Which pressure gives TiMnO3 (R3c) a lattice parameter a of 5.1086 Å? A deviation of up to 0.0030 Å is accepted. The lattice parameter a is calculated with r2SCAN in VASP. Runs are possible only at 0, 2.5, 5, 7.5 and 10 GPa.

The first setting tried is 0 GPa. It yields 5.1757 Å. Current value: too high. Because pressure usually shortens the lattice parameters, we move to 5 GPa. Result: 5.1393 Å. By a linear estimate, the target lies at about 9.2 GPa. The closest available setting is 10 GPa, and it gives 5.1089 Å. This meets the target, 5.1086 Å, within the tolerance. The search took three runs.